We wish to identify which of 13 crystals that contain oxygen comes within 0.100 eV of a minimum direct gap of 2.663 eV. Each candidate is calculated separately in GPAW with PBEsol. It should be mentioned that the crystal structures were taken from an earlier relaxation with r2SCAN. We already know the mean atomic mass of all candidates. It is listed below.

```
candidate   structure  mean atomic mass (u)
Ba2YNbO6        Fm-3m                 55.25
BeO          wurtzite                 12.51
LaLuSc2O6       P-3m1                 49.98
Hf2TaIrO8        Cmm2                 71.51
SrBi2O6         P-31m                 66.84
BaSr2Ti3O9      P-3m1                 40.01
ScNbPb2O6        Amm2                 64.83
ScInSiGeO7         P1                 33.86
RbReO4         I4_1/a                 55.95
HfSi2SnO8        Imm2                 40.11
MgO         rock salt                 20.15
ZnCdC2O6          R-3                 29.78
HfTiO4          P-4m2                 48.39
```

Earlier results for crystals that contain oxygen show that those with a higher mean atomic mass mostly have a smaller minimum direct gap. We use this trend to guide our choice.

To begin with, we calculate LaLuSc2O6 and find a minimum direct gap of 3.044 eV. We are above the target, so we look for a higher mean atomic mass. The choice falls on Ba2YNbO6, with 55.25 u, which gives 2.976 eV. Because this is too high, the next run is for RbReO4, a crystal with a higher mean atomic mass (55.95 u). It yields 4.140 eV. This is a step in the wrong direction, although the rule of thumb suggested otherwise. The mean atomic mass is clearly not all that counts, as the case of RbReO4 shows. Since the value is too high, the next candidate should have a higher mean atomic mass. We take Hf2TaIrO8 (71.51 u) and find 0.842 eV. The last two results define a straight line, which reaches the target at a mean atomic mass of approximately 62.92 u. The remaining candidate nearest to this is ScNbPb2O6, with 64.83 u, and it gives 2.657 eV. With this result we have found the crystal we were looking for, and no further candidates need to be examined.